Screening crystals that contain lutetium for a wanted value of the minimum direct gap

Out of 10 crystals that contain lutetium we seek one whose minimum direct gap is 2.585 eV to within 0.100 eV, computing the minimum direct gap for one candidate at a time with HSE06 in VASP. The structures used here had been relaxed beforehand with a different method, r2SCAN.

The following table lists the candidates with their mean atomic mass, which is known beforehand.

```
candidate             mean atomic mass (u)
LaLuAl2O6 (P4/mmm)                    46.4
LuAgSe2 (P2_12_12_1)                 110.2
LuNb2AlO8 (Cm)                        43.0
LuAl2BiO6 (P4/mmm)                    53.4
LuTlSe2 (R-3m)                       134.3
LaLu2AlO6 (Pmn2_1)                    61.2
LuYN2 (P-3m1)                         73.0
LuSc2AlO6 (P-6m2)                     38.8
LuScO3 (R-3c)                         53.6
LuTaSiGeO8 (I-4m2)                    48.7
```

Among crystals that contain lutetium, a higher mean atomic mass has mostly gone together with a smaller minimum direct gap in earlier results. The search uses this as a guide. LuTaSiGeO8 is calculated first, and its minimum direct gap is 5.319 eV. The value is too high. We move to a higher mean atomic mass and take LuTlSe2 (134.3 u), which gives 2.517 eV. The deviation is within the tolerance. The crystal sought has therefore been found after two runs.